Finding the pressure at which Mg4SiSnO8 (P2/m) reaches a target density

This section seeks the pressure that brings the density of Mg4SiSnO8 (P2/m) to 4.509 g/cm³, within 0.020 g/cm³. The calculations are done with SevenNet-0 in SevenNet 0.13.0. Within this work, runs are possible at 0, 3, 6 and 12 GPa and at no other settings.

With 0 GPa as the first setting, the result is 4.318 g/cm³.

It is known that pressure raises the density. With the present value too low, the next run therefore uses 6 GPa, which yields 4.499 g/cm³.

With this value inside the tolerance, the search is complete after two runs.